We ask at which biaxial strain in the (001) plane the volume per atom of ZrTiPb2O6 (P4mm) reaches 14.733 Å³, within 0.020 Å³, and answer this with PBE calculations in Quantum ESPRESSO. Runs are available at -3, -2, -1 and 0 % and at no other settings.

At 0 %, the starting point, the result is 14.314 Å³. Because the first run was already at a limit of the range and came out too low, the remaining choices all fall on one side. -2 % was next in line and produced 14.618 Å³. From a straight line through the last pair of results, the target should be reached near -2.8 %. The nearest setting available to us is -3 %, and it yields 14.727 Å³. This is close enough to 14.733 Å³ to satisfy the tolerance, and the search stops at this point.